### Matching a wanted ionisation energy within films that contain arsenic

We search 12 films that contain arsenic for an ionisation energy of 5.55 eV, within 0.03 eV. Each candidate is calculated in turn with PBEsol in GPAW 26.7.0. The table below gives the band gap of every candidate. These values come from earlier calculations.

\begin{tabular}{lrrr}
\hline
candidate & crystal structure & film & band gap (eV) \\
\hline
KSnAs(10-10) & P6\_3mc & 3.6 Å & 0.617 \\
Ga5Sb4As(010) & Cm & 8.5 Å & 0.642 \\
Ga5InAs6(010) & Cm & 6.1 Å & 0.195 \\
GaAs(001) & Pa-3 & 10.4 Å & 0.528 \\
Cd2AsI(11-20) & R3m & 4.5 Å & 2.121 \\
AlInAsP(010) & Pm & 14.3 Å & 0.840 \\
CdAs(010) & Pbca & 7.8 Å & 0.669 \\
AlGaInAs3(11-20) & P3m1 & 4.1 Å & 1.652 \\
In2AsP(11-20) & P3m1 & 8.4 Å & 1.287 \\
Al3SbAs2(100) & Imm2 & 8.3 Å & 0.972 \\
In3AsN2(100) & Imm2 & 7.5 Å & 0.606 \\
Cd4AsPCl2(11-20) & – & 9 Å, As at the surface & 0.833 \\
\hline
\end{tabular}

Among films that contain arsenic, earlier results link a larger band gap to a higher ionisation energy in most cases. This guides the search.

1. The search begins with AlGaInAs3(11-20), which gives an ionisation energy of 5.37 eV.
2. This lies below the target. We therefore try Cd2AsI(11-20), whose band gap is larger, at 2.121 eV. Its result is 5.57 eV.

This crystal meets the target of 5.55 eV. No more candidates need testing.